**Which biaxial strain in the (0001) plane gives MnFeCo3Ni3 (R-3m) the maximum atomic spin moment I want**

This page records a search for the biaxial strain in the (0001) plane that brings the maximum atomic spin moment of MnFeCo3Ni3 (R-3m) to 2.722 μB (tolerance 0.004 μB), using PBEsol in GPAW 26.7.0. I have -1.5, -0.75, 0, +0.75 and +1.5 % to choose from when setting up runs, and nothing in between.

The first run, at 0 %, gives 2.714 μB. That is too low, and one run does not show which way to go, so I tried +1.5 %. It gives 2.746 μB. The target lies between the results at 0 % and +1.5 %, so I tried +0.75 %, in between. It gives 2.732 μB. I stopped here without a setting that works. The neighbours 0 % and +0.75 % give results on either side of 2.722 μB, and neither falls within the tolerance. 0 % comes closest with 2.714 μB. Interpolating linearly between them gives about +0.33 %.